Which of 14 films with (100) faces has an ionisation energy of 4.73 eV, within 0.20 eV? Candidates are calculated one at a time with PBEsol in GPAW.

For each candidate, the mean nearest-neighbour distance is already known from earlier calculations and is shown in the table.

| candidate | crystal structure | film | mean nearest-neighbour distance (Å) |
|---|---|---|---|
| ZnPbPF(100) | P4/nmm | 7.9 Å | 2.34 |
| HfSiO4(100) | P-42_1m | 6.7 Å | 1.71 |
| Bi2SO2(100) | I4/mmm | 3.8 Å | 2.25 |
| AlGa2As3(100) | Imm2 | 6.0 Å | 2.45 |
| BaZnAsF(100) | P4/nmm | 4.2 Å | 2.49 |
| MgGeO3(100) | Pnma | 10.3 Å | 1.89 |
| Al3As2P(100) | I-4m2 | 7.9 Å | 2.39 |
| BaSrF4(100) | P4/nmm | 4.2 Å | 2.43 |
| KC(100) | Immm | 11.7 Å | 2.09 |
| AlIn4As3P2(100) | C2 | 18.7 Å | 2.51 |
| TiO2(100) | P4_2/mnm | 9.2 Å | 1.85 |
| SnPb2TeSe2(100) | Imm2 | 4.4 Å | 2.81 |
| ZnCd2Te3(100) | I-4m2 | 6.7 Å | 2.69 |
| AlNO4(100) | P2_1 | 3.9 Å | 1.44 |

Earlier results for films with (100) faces show that those with a larger mean nearest-neighbour distance mostly have a lower ionisation energy. This was used to guide the choice. The search begins with TiO2(100), which gives 7.70 eV. Too high a value calls for a larger mean nearest-neighbour distance. The next candidate, ZnCd2Te3(100) with 2.69 Å, gives 5.19 eV. The value is above the target, and SnPb2TeSe2(100), with a larger mean nearest-neighbour distance of 2.81 Å, is tried next. It gives 4.56 eV. Since the result agrees with 4.73 eV, this crystal is the one that was looked for.